The target was a volume per atom of 12.707 Å³, within 0.010 Å³, for Sr2HfTiO6 (Fm-3m), to be reached by choosing the strain along [001] under uniaxial stress. The calculations were done with SevenNet-0+D3(BJ) in SevenNet. The settings open to the runs were limited to -3.6, -2.4, -1.2 and 0 %.

A first run was made at 0 %, giving 12.956 Å³.

The value so far was too high. Since stretching a crystal usually gives it more volume, the next run used -2.4 %, which gave 12.790 Å³.

The straight line through the two latest points met the target at about -3.6 %. At -3.6 %, the nearest available setting, the result was 12.708 Å³.

This met the target within the tolerance. In all, three runs were made.